Goal: the share of P replaced by As that brings the mean nearest-neighbour distance of CaAgP (P-62m) to 2.774 Å, within 0.004 Å. Each run is a calculation with r2SCAN in VASP. The calculations can be set up at 0, 33.3, 66.7 and 100 %, and at no other settings.

First run: at 0 %, the value is 2.759 Å.

The value from the first run, taken at an end of the range, was too low. The settings left to try all lie on the same side of it. Of these, 33.3 % is next, with a result of 2.777 Å. That is close enough to the target of 2.774 Å, and the search stops after two runs.